Target: a transverse speed of sound of 3.200 km/s, within 0.060 km/s, among 11 crystals of space group Cmmm. Each candidate is calculated in turn with PET-OMat-S in UPET 0.3.1.

Below are the candidates with their mean nearest-neighbour distance, obtained in earlier calculations.

| candidate | mean nearest-neighbour distance (Å) |
|---|---|
| CoIr2Sn3 | 2.6950 |
| NbCrO4 | 2.0087 |
| Fe2CoNi | 2.5062 |
| ZrTa | 2.9501 |
| VW3 | 2.6774 |
| MnNi2Pd2Pt3 | 2.7008 |
| SnPb3S4 | 2.9661 |
| Al3Ni2Ru | 2.5056 |
| Al4Ni3Pt | 2.5261 |
| LiFeF4 | 1.9587 |
| V3Mn | 2.4628 |

As earlier results for crystals of space group Cmmm show, a larger mean nearest-neighbour distance usually means a lower transverse speed of sound. Candidates are chosen with this in mind.

Run 1: Fe2CoNi, with 2.531 km/s. That is too low, so a crystal with a smaller mean nearest-neighbour distance is next: NbCrO4, with a mean nearest-neighbour distance of 2.0087 Å. It gives 4.023 km/s. Next, V3Mn, picked for its larger mean nearest-neighbour distance of 2.4628 Å because the last value was too high. It returns 2.835 km/s. After three runs, the search ends without a candidate. The guiding rule and the data collected place the required mean nearest-neighbour distance between 2.0087 Å and 2.4628 Å, and no remaining untried candidate lies there. Closest result: V3Mn, with 2.835 km/s.